### The minimum direct gap of crystals that contain nitrogen and a search for a target value

Here we search 11 crystals that contain nitrogen for a minimum direct gap of 4.71 eV. The tolerance is 0.10 eV. We calculate one candidate after the other with MS2 in VASP. The structures used here come from an earlier relaxation with PBE.

The table below gives the known mean atomic mass of each candidate.

```
candidate	mean atomic mass (u)
MgSiN2 (Pna2_1)	20.1
HfGaN2F (P-6m2)	59.0
Si5GeN8 (Pm)	23.2
Si3N4 (P6_3/m)	20.0
GaAlN2 (P3m1)	31.2
NaGeN (P6_3mc)	36.5
AlGa4N5 (I-4m2)	37.6
YSc2Al2N5 (R3m)	30.3
Sc4Al2GaN7 (I4mm)	28.7
Al2GaN3 (Cm)	27.6
Sc2InN3 (Immm)	41.1
```

To choose, we use what earlier results show for crystals that contain nitrogen. Those with a higher mean atomic mass mostly have a smaller minimum direct gap.

We start with NaGeN. The result is 2.02 eV. The result is too low. We move to a lower mean atomic mass and take Si3N4 (20.0 u). It gives 4.93 eV. The linear estimate from the last two results is a mean atomic mass of about 21.2 u. MgSiN2, at 20.1 u, is the nearest one left. Its result is 4.71 eV. That is close enough to 4.71 eV. This crystal is the one we wanted.